Search among films that contain tellurium for a target electron affinity

Among 11 films that contain tellurium, the search looks for an electron affinity of 3.634 eV, allowing 0.050 eV. Each candidate is calculated separately with PBE in GPAW. Previous calculations provide the following band gap for the candidates.

| candidate | crystal structure | film | band gap (eV) |
|---|---|---|---|
| TeO2(010) | P2_12_12_1 | 7.7 Å | 3.044 |
| Al4TeC2S(11-20) | – | 7 Å, S at the surface | 1.099 |
| NaScTeS(11-20) | R3m | 6.0 Å | 0.984 |
| Zn3Cd3TeSe3S2(10-10) | P31m | 18.9 Å | 1.286 |
| SrCaTeS(11-20) | R3m | 4.4 Å | 2.430 |
| Mg2Zn8Te5S5(11-20) | – | 8 Å, Te at the surface | 2.279 |
| MgTe(110) | zinc blende | 9.2 Å | 2.568 |
| SbAsTe2S(010) | C2/m | 8.1 Å | 1.003 |
| CdPbTeSe(11-20) | R3m | 8.7 Å | 1.647 |
| MgPbTeSe(11-20) | R3m | 4.3 Å | 1.902 |
| SrPbTe2(11-20) | R-3m | 9.4 Å | 1.610 |

Earlier results for films that contain tellurium show that those with a larger band gap mostly have a smaller electron affinity. This guides the choice of candidates.

First, SrPbTe2(11-20) is calculated. Result: 3.034 eV. The value is too low. The candidate NaScTeS(11-20) has a smaller band gap, 0.984 eV, and its result is 3.662 eV. This crystal is the one sought, and the search stops after two runs.